At which pressure does the change in volume per atom of PbTiO3 (cubic perovskite) come to −4.63 %, within 0.20 %? Calculations with PBEsol in the unnamed code answer this. The set of permitted settings is 2.5, 5, 7.5 and 10 GPa. Runs outside this set are not possible.

The search starts at 5 GPa, which gives −2.45 %.

Too high. To establish the direction, the next run is at 10 GPa, which gives −4.61 %. The target of −4.63 % is met within tolerance, and the search stops here.